The question addressed was at which pressure the mean nearest-neighbour distance of PbTe (rock salt) attains 3.153 Å, within 0.002 Å. It was answered by LDA calculations performed with GPAW. The accessible settings are restricted to 0, 0.5, 1, 1.5 and 2 GPa, and no runs are possible at any other value.

At 0 GPa, a value of 3.183 Å was obtained in the first run. So far the result is too high. It is known that pressure usually brings the atoms closer together. Accordingly, 0.5 GPa is chosen as the next setting, and 3.172 Å is obtained. Drawing a straight line through the last two points yields about 1.36 GPa for the target. The next run was therefore performed at 1.5 GPa, giving 3.152 Å. The target of 3.153 Å is thus met within the tolerance, and the search is ended after three runs.